We searched for the share of Ti replaced by W that brought the in-plane Young's modulus of TiTeSe (single layer) to 60.80 N/m, to within 2.00 N/m, using PET-OMat-S calculations in UPET. Only a fixed set of settings was available for the simulations: 0, 33.3, 66.7 and 100 %.

The initial run was made at 0 % and gave 44.79 N/m. The first run had used the setting at one end of the range, and its value came out too low. That left only settings on one side, so the next run used 66.7 %, which gave 60.54 N/m. That settled it. The result lay within the tolerance, and two runs had been enough.